The question is at which biaxial strain in the (001) plane the band gap of SrSnO3 (Imma) reaches 2.14 eV, within 0.01 eV. Calculations with PBEsol in VASP are used to answer it. The accessible settings are limited to -4.5, -3, -1.5 and 0 %, and the answer is therefore confined to these values.

The series began at 0 %, with a result of 1.86 eV.

Because the first run was made at the extreme setting and its result was too low, the search can proceed in one direction only. The run at -3 % followed and gave 2.09 eV.

The target was approached but not reached. The next run was therefore made further along, at -4.5 %, and it gave 2.14 eV.

The result agrees with the target of 2.14 eV within the tolerance, so no further runs are needed. The search took three runs.

For reference, all runs are collected in the following table in chronological order.

```
strain (%),band gap (eV)
0,1.86
-3,2.09
-4.5,2.14
```